There are 9 crystals that contain magnesium to choose from, and the goal is a band gap of 0.670 eV within 0.100 eV. Candidates are calculated in turn with PW91 in GPAW. The crystal structures were relaxed with PBEsol beforehand, and these calculations use those geometries. The mean atomic mass is already known for every candidate and is listed below.

| candidate | structure | mean atomic mass (u) |
|---|---|---|
| MgAg2 | Cmcm | 80.0 |
| MgF2 | P4_2/mnm | 20.8 |
| Na4MgAu | I422 | 52.2 |
| Mg2Zn2Te3Se | R3m | 80.1 |
| MgS | rock salt | 28.2 |
| MgSiAs2 | R-3m | 50.6 |
| MgCu3O4 | P3m1 | 34.9 |
| MgZnIn4O8 | F-43m | 48.4 |
| Mg3CdO4 | P-43m | 31.2 |

For crystals that contain magnesium, earlier results link a higher mean atomic mass to a smaller band gap in most cases. This is used to pick the next candidate.

First up is MgF2. Its band gap comes out at 7.154 eV. The result is above the target, so I moved to a crystal with a higher mean atomic mass, namely Mg2Zn2Te3Se at 80.1 u. It gives 0.701 eV. That matches the target within the tolerance, so the search stops with this crystal.